We want the biaxial strain in the (0001) plane at which the volume per atom of WN (WC type) reaches 10.37 Å³, within 0.02 Å³. PBE calculations in CP2K answer this. Only a fixed set of settings is available: 0, +1, +2 and +3 %.

At 0 % the calculation gives 10.26 Å³. Here stretching a crystal usually gives it more volume. Our result is too low, so +1 % is the sensible next step. It yields 10.38 Å³. Target met: +1 % yields 10.38 Å³. This takes two runs. Between the runs, exactly 10.37 Å³ lies at about +0.92 %.